## CaCO3 (Pnma): volume per atom controlled by biaxial strain in the (001) plane

The target is a volume per atom of 12.638 Å³ for CaCO3 (Pnma), to within 0.004 Å³. The setting varied is biaxial strain in the (001) plane, and each run uses SevenNet-0+D3(BJ) in SevenNet 0.13.0. Calculations are available only at the following settings: 0, +0.8, +1.6 and +2.4 %.

At 0 %, the starting point, the result is 12.551 Å³. It is known that stretching a crystal usually gives it more volume. With the current value too low, the next run uses +0.8 % and yields 12.585 Å³. On a straight line through the previous two results the target falls at about +2.05 %. Running at +2.4 %, the nearest setting, gives 12.637 Å³. That result meets the target of 12.638 Å³ within the tolerance, so no further runs are needed.